# Dependence of the mean nearest-neighbour distance of PdRuGe2 (Pmn2_1) on biaxial strain in the (100) plane

For PdRuGe2 (Pmn2_1), we seek the biaxial strain in the (100) plane giving a mean nearest-neighbour distance of 2.4860 Å, with a tolerance of 0.0010 Å, from r2SCAN calculations carried out in GPAW. Calculations are available only at -1.5, -0.75, 0, +0.75 and +1.5 %.

At 0 %, the first calculation yields 2.4731 Å.

The value so far is too low. Since stretching a crystal usually moves its atoms apart, the next run used +0.75 %, which gave 2.4808 Å.

A straight line through the last two runs reaches the target at about +1.26 %. The nearest available setting, +1.5 %, gives 2.4865 Å.

This result lies within the tolerance, which ends the search after three runs.